The task is to pick, from 10 crystals of space group P3m1, a crystal whose mean nearest-neighbour distance is 2.63 Å, within 0.03 Å. The mean nearest-neighbour distance is computed with r2SCAN+rVV10 in VASP 6.6.1, one candidate after another. The mean atomic mass is already known for every candidate, as listed below.

```
candidate  mean atomic mass (u)
AlBN2                      16.5
InB3As2N2                  40.6
Sn2TeSe3                  100.3
HgSiSbN                    91.1
HgSiAsN                    79.4
ReWTe3S                   130.8
Si5Ge2C5                   28.8
HgSiPN                     68.4
NiPdRuSi6                  48.3
WMoSeS3                    75.8
```

To choose the next candidate, it helps that for crystals of space group P3m1 a higher mean atomic mass has mostly gone with a larger mean nearest-neighbour distance in earlier results.

I started with HgSiSbN, whose mean nearest-neighbour distance comes out as 2.09 Å. Too low, so the next choice is ReWTe3S, whose mean atomic mass is higher at 130.8 u. The result is 2.61 Å. This crystal matches the target within tolerance, which ends the search.